This search looks for the biaxial strain in the (001) plane that brings the in-plane stress of TiAl (P4/mmm) to -2.4 GPa, within 0.5 GPa, using PBEsol in GPAW 26.7.0. Possible settings: -3, -1.5, +1.5 and +3 % only.

The first run, at -3 %, gives -5.7 GPa. Current result too low, and more stretching needs more tensile stress, so the search moves to +1.5 %. Result: 2.3 GPa.

Drawing a straight line through the last two results puts the target near -1.1 %. Next run at -1.5 %, the nearest available, gives -2.5 GPa. The search ends with this run, as the result lies within the tolerance.

The runs, in the sequence they were carried out:

```
strain (%)  in-plane stress (GPa)
-3                           -5.7
1.5                           2.3
-1.5                         -2.5
```